**Finding the pressure that gives Be (hcp) the wanted lattice parameter c**

Task: find the pressure at which the lattice parameter c of Be (hcp) reaches 3.521 Å, within 0.002 Å. We answer this with r2SCAN+D4 calculations in VASP 6.6.1. You can run the calculation at 0, 1.5, 3, 4.5 and 6 GPa, but at no other setting.

We start at 0 GPa. The result is 3.570 Å. The current value is too high. Because pressure usually shortens the lattice parameters, the next setting is 1.5 GPa. This run gives 3.557 Å. We draw a straight line through the last two results. It meets the target at about 5.7 GPa. We run at 6 GPa, the closest setting we have, and get 3.521 Å. This is within the tolerance, so the search ends.